# Density of states near the Fermi level among films that contain magnesium

The target is a density of states near the Fermi level of 0.86 states/eV per atom, within 0.02 states/eV per atom. The candidates are 9 films that contain magnesium. They are calculated one after the other with r2SCAN in VASP 6.6.1.

Earlier calculations give the mean nearest-neighbour distance for each candidate. The values are listed below.

```
candidate,crystal structure,film,mean nearest-neighbour distance (Å)
MgZn2(10-10),P6_3/mmc,4.5 Å,2.6734
MgZr(11-20),R-3m,9.1 Å,2.9585
MgGeSb2(11-20),P3m1,6.6 Å,2.6516
Mg2Cu3Si(10-10),P6_3/mmc,8.6 Å,2.5201
MgSc2Ga2(100),P4/mbm,7.2 Å,2.7655
Mg2Cu2SnSb(100),Pmn2_1,4.3 Å,2.5721
YMgTl(10-10),P-62m,12.9 Å,3.0063
BaMg2(10-10),P6_3/mmc,11.4 Å,3.3113
MgGaNi2(110),Heusler,4.1 Å,2.4657
```

Earlier results for films that contain magnesium show that a larger mean nearest-neighbour distance mostly goes with a higher density of states near the Fermi level. This guides the choice among these candidates. First comes MgZn2(10-10). The calculated density of states near the Fermi level is 0.28 states/eV per atom. The result is below the target, so we pick a crystal with a larger mean nearest-neighbour distance. This is BaMg2(10-10), with 3.3113 Å. It yields 0.91 states/eV per atom. The result is above the target, so we pick a crystal with a smaller mean nearest-neighbour distance. This is MgZr(11-20), with 2.9585 Å. It yields 0.85 states/eV per atom. Its result meets the target of 0.86 states/eV per atom. This crystal is the answer.